The search covers 11 crystals of space group C2/m and looks for a volume per atom of 12.67 Å³ within 0.10 Å³. Each candidate is calculated in turn with CHGNet 0.3.0 in the chgnet package. Each candidate is listed with its known mean atomic mass:

<table>
<tr><th>candidate</th><th>mean atomic mass (u)</th></tr>
<tr><td>Zr3SiO8</td><td>35.8</td></tr>
<tr><td>Si</td><td>28.1</td></tr>
<tr><td>Ta2CoO6</td><td>57.4</td></tr>
<tr><td>Mg5ZnO6</td><td>23.6</td></tr>
<tr><td>Mg2As2O7</td><td>28.2</td></tr>
<tr><td>In2Si2O7</td><td>36.2</td></tr>
<tr><td>SiGe3O8</td><td>31.2</td></tr>
<tr><td>Li2TiCoO4</td><td>23.1</td></tr>
<tr><td>HfGe3O8</td><td>43.7</td></tr>
<tr><td>Si3GeO8</td><td>23.7</td></tr>
<tr><td>ZrSi3O8</td><td>25.3</td></tr>
</table>

Among crystals of space group C2/m, earlier results show that a higher mean atomic mass mostly goes with a larger volume per atom. This guides the choice of candidates.

Starting with HfGe3O8, the result is 10.47 Å³. Since the value is too low, the next candidate is Ta2CoO6, whose mean atomic mass is higher (57.4 u). Result: 12.64 Å³. This is the crystal being looked for. The search ends after two runs.